# Locating a target effective hole mass within crystals that contain beryllium

Among 10 crystals that contain beryllium, one with an effective hole mass of 0.391 mₑ, within 0.010 mₑ, is sought. The effective hole mass is calculated for one candidate at a time at the r2SCAN level with the unnamed code.

Values of the band gap from earlier calculations are given below for all candidates.

```
candidate             band gap (eV)
Mg4BeSe5 (I-4)                  3.5
MgBe4CdTe6 (P3)                 2.5
ZnBeS2 (R3m)                    3.3
BeAg2SnSe4 (I-4)                0.9
Y2BeAs2Te (P-6m2)               1.2
MgBeC (half-Heusler)            1.3
BeCdSi2As4 (I-4)                1.4
BePbN2 (I-42d)                  0.5
BeCdSeS (Pmm2)                  2.0
BeSn2Pb3Te6 (C2/m)              0.3
```

For crystals that contain beryllium, it is known from earlier results that the effective hole mass is mostly larger where the band gap is larger. This relation is applied when candidates are chosen.

The first candidate, ZnBeS2, yields an effective hole mass of 0.492 mₑ. The value exceeds the target, so a candidate with a smaller band gap is chosen. For MgBe4CdTe6 (2.5 eV), 0.393 mₑ is obtained. The target of 0.391 mₑ is thus met by this crystal, and no further candidates were examined.